Finding the biaxial strain in the (0001) plane at which Ti2AlCuO6 (R3) reaches a target density

The aim is to find the biaxial strain in the (0001) plane at which Ti2AlCuO6 (R3) has a density of 4.838 g/cm³, to within 0.007 g/cm³. The runs use r2SCAN in the unnamed plane-wave code. Calculations can be done at -2.25, -1.5, -0.75 and 0 % and at no other setting.

Run one is at 0 % and yields 4.794 g/cm³. We are too low at the moment. Since stretching a crystal usually lowers its density, −0.75 % is the sensible next step. It comes out at 4.838 g/cm³. That matches 4.838 g/cm³ within the tolerance, so no more runs are needed.